**Selecting among crystals that contain carbon by transverse speed of sound**

Among 12 crystals that contain carbon, we searched for one with a transverse speed of sound of 3.121 km/s, within 0.080 km/s, calculating the transverse speed of sound with MACE-MPA-0 in MACE for one candidate at a time.

Each candidate is listed below together with its known mean atomic mass.

| candidate | mean atomic mass (u) |
|---|---|
| TiVC (P4/nmm) | 36.9 |
| TaNbCN (P4/mmm) | 75.0 |
| Ta5SiC6 (P31m) | 83.7 |
| Al2TeC (I-42d) | 48.4 |
| Ti5NbC2N2 (C2) | 38.4 |
| Zr5C2O3 (R-3m) | 52.8 |
| HfTa3C4 (Pm-3m) | 96.2 |
| Si3CO8 (C2) | 18.7 |
| Ti2Nb2MoC5 (R-3m) | 43.8 |
| ZrHfCN (P3m1) | 73.9 |
| ZrNbC2 (P-3m1) | 52.0 |
| Zr2Ti2CN3 (R-3m) | 41.5 |

The selection relied on a trend observed earlier for crystals that contain carbon: where the mean atomic mass was higher, the transverse speed of sound was mostly lower.

We began with Si3CO8, which gave 4.382 km/s. As the result was too high, ZrNbC2 followed, with a higher mean atomic mass of 52.0 u. It gave 3.877 km/s. Since the value exceeded the target, the next candidate was chosen with a higher mean atomic mass. The calculation for ZrHfCN (73.9 u) yielded 3.687 km/s. The result exceeded the target, so a candidate with a higher mean atomic mass was calculated next. For Ta5SiC6, with 83.7 u, the result was 2.390 km/s. Drawing a straight line through the last two results gave an estimated mean atomic mass of about 78.2 u. The closest remaining candidate was TaNbCN, with 75.0 u, which gave 3.158 km/s. This crystal was therefore identified as the one sought, and the search ended after five runs.